Search for the biaxial strain in the (111) plane that sets the density of Al3In (Cu3Au type)

For Al3In (Cu3Au type), the biaxial strain in the (111) plane is sought at which the density equals 4.283 g/cm³ to within 0.006 g/cm³. Each run uses PBE in SIESTA 5.4.2. The available settings are limited to -1.5, -0.75, 0, +0.75 and +1.5 %.

At 0 %, the first run yields 4.249 g/cm³. So far the value is too low. The next setting, −0.75 %, is chosen on the side indicated by the fact that stretching a crystal usually lowers its density, and it gives 4.281 g/cm³. This meets the target of 4.283 g/cm³ within the tolerance, and no further runs are needed.